Which share of Al replaced by Sc brings the lattice parameter c of Al3GaO6 (R3) to 13.669 Å? We accept anything within 0.050 Å. To find out, we run SevenNet-l3i5 in SevenNet 0.13.0. Nothing between the listed points is computed. The available settings are 0, 33.3, 66.7 and 100 %.

First try: 100 %. That gives 14.179 Å. With the extreme setting yielding an excessive value in the first run, the remaining candidates all lie on a single side. The subsequent calculation at 66.7 % returns 13.657 Å. This meets the target 13.669 Å within the tolerance. No more runs are needed. An interpolation between the runs puts exactly 13.669 Å at roughly 67.5 %.